MgTiB4 (P6/mmm): choice of share of B replaced by C for a target lattice parameter c

For MgTiB4 (P6/mmm), the share of B replaced by C is varied until the lattice parameter c comes within 0.009 Å of 6.699 Å. All runs use LDA in VASP 6.6.1. The settings that can be computed are 0, 2.78, 6.25 and 25 %.

The first calculation is done at 2.78 %. It gives 6.721 Å. The value is above the target. A second run at 6.25 % is needed to find the direction. It gives 6.744 Å. The last step went the wrong way. The next run is at 0 %, on the other side. It gives 6.697 Å. That is within the allowed distance from 6.699 Å. The search is complete.